Among 12 crystals that contain tin, we looked for one with a Young's modulus of 248.3 GPa, within 6.0 GPa. The Young's modulus was calculated with SevenNet-0 in SevenNet 0.13.0, candidate by candidate. Earlier work had computed the mean nearest-neighbour distance for all candidates. The values follow.

| candidate | structure | mean nearest-neighbour distance (Å) |
|---|---|---|
| NaFeSn | P6_3/mmc | 2.856 |
| Sr5CaGeSnO2 | Amm2 | 2.691 |
| MgZnSnO4 | Imma | 2.047 |
| Cu3Ag3Au2Sn4 | P2/m | 2.761 |
| NiCu4AgSn2 | Pm | 2.637 |
| HfZn2SnO6 | R3 | 2.031 |
| SiSn | Imm2 | 2.536 |
| Mg6InSn | P4/mmm | 3.171 |
| SrCa5GeSnO2 | Amm2 | 2.600 |
| CoNi2Sn6 | P-3m1 | 2.691 |
| ZnSnO3 | C2/m | 1.989 |
| Hf2SiSnO8 | Pmmm | 1.970 |

The choice followed earlier results for crystals that contain tin. In these, the Young's modulus was mostly lower where the mean nearest-neighbour distance was larger.

1. A first calculation on SrCa5GeSnO2 gave a Young's modulus of 76.1 GPa.
2. That was too low. So a crystal with a smaller mean nearest-neighbour distance came next: Hf2SiSnO8, with 1.970 Å. It gave 245.9 GPa.

This was the one. It met the target of 248.3 GPa, and the search ended after two runs.